To identify which of 10 crystals that contain germanium has an effective hole mass of 1.302 mₑ, within 0.080 mₑ, candidates are calculated singly with PBE in Quantum ESPRESSO 7.5. The geometries used here had been relaxed with PBEsol. The minimum direct gap of each candidate is known from earlier calculations and is listed below.

```
candidate,structure,minimum direct gap (eV)
Mg2SiGeO6,R3,4.81
Si4GeSn,Imm2,0.30
SiGe3Sn2N8,Cm,1.18
HfGeO4,P-42_1m,2.64
Y2SiGeO7,Cm,4.62
HfSiGe2O8,Cmmm,2.37
Si3Ge5,R3m,0.67
Hf3Ge3N8,C2,1.81
SiGeSn2O6,R3,3.09
ZrHfGeSnO8,Pm,2.14
```

As a guide, earlier data on crystals that contain germanium show that the effective hole mass is mostly larger for those whose minimum direct gap is larger.

For ZrHfGeSnO8, the first candidate, the effective hole mass comes out as 1.788 mₑ.

With the result too high, the search turns to a smaller minimum direct gap. SiGe3Sn2N8, with 1.18 eV, gives 0.859 mₑ.

The linear estimate from the last two results is a minimum direct gap of about 1.64 eV. Hf3Ge3N8, with 1.81 eV, is the nearest remaining candidate. Its result is 0.895 mₑ.

Outcome of the screening: no match. Expected range of minimum direct gap, from the results and the search rule: 1.81 eV to 2.14 eV. Untried candidates in that range: none. Closest computed value: 0.895 mₑ, for Hf3Ge3N8.